Sought is the strain along [010] under uniaxial stress at which In2TeSe (Cm) has a volume per atom of 28.44 Å³, within 0.01 Å³. Calculations with PBE+D3(BJ) in the unnamed code are used. Calculations can be carried out only at -2.4, -1.6, -0.8 and 0 %.

Starting at 0 %, the result is 28.31 Å³. The opening run at the outermost setting gave too low a value. The search was accordingly continued on the only side left, with -0.8 %, for which 28.37 Å³ was obtained.

A straight line through the last two runs reaches the target at about -1.73 %. The nearest available setting is -1.6 %, which gives 28.44 Å³. Since the target is reached within the tolerance, the search is complete.